# Search over share of In replaced by Ga for a target transverse speed of sound in In4SbP3 (P-43m)

The task was to find the share of In replaced by Ga at which the transverse speed of sound of In4SbP3 (P-43m) reached 2.624 km/s, within 0.030 km/s. This was determined with PBE calculations in VASP. Runs were restricted to 0, 25, 50 and 75 %.

The search started at 75 %, which gave 2.835 km/s. The search started from an end setting, where the value was found to be too high. This left settings on one side only. 25 % followed and yielded 2.457 km/s. By linear estimate from the two latest runs, the target lay near 47 %. The next run used 50 % and gave 2.636 km/s. The tolerance was met, and the search ended here.